**Search among crystals of three elements for a given minimum direct gap**

Task: among 11 crystals of three elements, find one with a minimum direct gap of 0.7 eV, within 0.1 eV. Method: r2SCAN. Program: GPAW. One candidate per run. Before these calculations, the structures had been relaxed with LDA.

Each candidate's mean atomic mass is already available:

```
candidate  structure  mean atomic mass (u)
GaInAs2        P-4m2                 83.60
ScInSe3     P6_3/mmc                 79.34
GaAlAs2           Cm                 61.64
In2AsP         P-4m2                 83.88
TiGeC2        P6_3mc                 36.13
AlCuO2      P6_3/mmc                 30.63
CuSbBr4         P2/m                 84.15
LiAgCl2     I4_1/amd                 46.43
InCuO2      P6_3/mmc                 52.59
GaCuO2      P6_3/mmc                 41.32
Mg4Te3Se        P3m1                 69.87
```

Guide for the search: in earlier results for crystals of three elements, the minimum direct gap is mostly smaller where the mean atomic mass is higher. First candidate: GaInAs2. Its minimum direct gap comes out at 0.5 eV. The last result is too low, so the search moves to a lower mean atomic mass. ScInSe3 (79.34 u) gives 0.7 eV. It matches 0.7 eV within the tolerance. The search ends with this crystal.